Which of the crystals of three elements has the wanted minimum direct gap?

The aim is to find, among 12 crystals of three elements, a crystal whose minimum direct gap is 4.722 eV within 0.100 eV. We calculate one candidate after another, using optB88-vdW in VASP 6.6.1. Before these calculations, the structures were relaxed with a different method, PBE.

The mean atomic mass needs no new calculation. The values for all candidates are these:

\begin{tabular}{lr}
\hline
candidate & mean atomic mass (u) \\
\hline
Sc3GaO6 (R3) & 30 \\
AlBO3 (R-3c) & 17 \\
MgSiO3 (P2\_1/c) & 20 \\
Sc5InN6 (C2/m) & 35 \\
ZrHfO4 (P-4m2) & 56 \\
RbBiO2 (R-3m) & 82 \\
ScInO3 (R3c) & 42 \\
RbBiS2 (R-3m) & 90 \\
Ti2GeO6 (C222) & 29 \\
Zr2GeO6 (C222) & 39 \\
TaSbO5 (Cmcm) & 55 \\
InBO3 (R-3c) & 35 \\
\hline
\end{tabular}

To choose the next candidate, we rely on a trend seen in earlier results for crystals of three elements: a higher mean atomic mass mostly comes with a smaller minimum direct gap.

1. Zr2GeO6 goes first, with a minimum direct gap of 4.466 eV.
2. The result is below the target, so we pick a crystal with a lower mean atomic mass. Sc5InN6, at 35 u, gives 1.284 eV.
3. The result for Sc5InN6 moved away from the target, against the rule of thumb, so the mean atomic mass is not all that counts. We carry on with the search. To bring the result up, we choose AlBO3, whose mean atomic mass is lower at 17 u. The calculation gives 6.050 eV.
4. Going by a linear estimate through the last two results, the target lies at a mean atomic mass near 22 u. Among the remaining crystals, MgSiO3 is closest with 20 u, and it gives 4.722 eV.

This crystal meets the target of 4.722 eV within the tolerance, which ends the search after four runs.